For SrO (rock salt), we searched for the share of Sr replaced by Ca yielding a lattice parameter a of 5.134 Å within 0.020 Å, with each run calculated at the rigid-ion Morse level in LAMMPS 22 Jul 2025. Runs can be carried out only at 0, 25, 50, 75 and 100 %, with no intermediate settings.

At 50 %, the initial run returns 4.969 Å.

As the value falls short of the target and one run alone gives no indication of direction, we tried 0 % next and obtained 5.145 Å.

The result lies close enough to 5.134 Å to fall within the tolerance, and no further runs are needed.